This section looks for one among 12 hafnium-doped crystals that contain oxygen with a change in volume per atom of 0.582 %, within 0.090 %. Candidates are calculated one at a time with MACE-MPA-0 in MACE. Earlier calculations give the distance to the site's neighbours for every candidate. They are listed below.

| candidate | crystal structure | defect | mean distance to neighbours (Å) |
|---|---|---|---|
| TaNbAl2O8 | Pnc2 | Hf-doped, cell of 48 atoms | 2.0981 |
| Sc2SO2 | P6_3/mmc | Hf-doped, cell of 30 atoms | 2.0979 |
| ZrTiO4 | P2/c | Hf-doped, cell of 36 atoms | 2.0843 |
| Zr3SiO8 | P-43m | Hf-doped, cell of 48 atoms | 1.9964 |
| La4Y2O9 | P3m1 | Hf-doped, cell of 45 atoms | 2.0300 |
| ScFeO3 | R32 | Hf-doped, cell of 40 atoms | 2.1013 |
| Mg2TiGeO6 | R3 | Hf-doped, cell of 40 atoms | 2.0837 |
| LaNbO4 | I4_1/a | Hf-doped, cell of 48 atoms | 1.9903 |
| Zr2SiGeO8 | I-4 | Hf-doped, cell of 24 atoms | 2.2215 |
| ZnO | wurtzite | Hf-doped, cell of 36 atoms | 1.9735 |
| ScAlGa2O6 | R3 | Hf-doped, cell of 40 atoms | 2.0904 |
| Sr2LaRuO6 | R-3 | Hf-doped, cell of 40 atoms | 2.1020 |

Earlier results for hafnium-doped crystals that contain oxygen show that those with a larger distance to the site's neighbours mostly have a smaller change in volume per atom. This guides the choice.

Hf-doped Sc2SO2 is the first candidate. Its change in volume per atom is 0.404 %.

This is too low. So the next candidate should have a smaller distance to the site's neighbours. It is Hf-doped ScAlGa2O6, with a distance to the site's neighbours of 2.0904 Å. It gives 0.573 %.

This crystal fits. Two runs were made in all.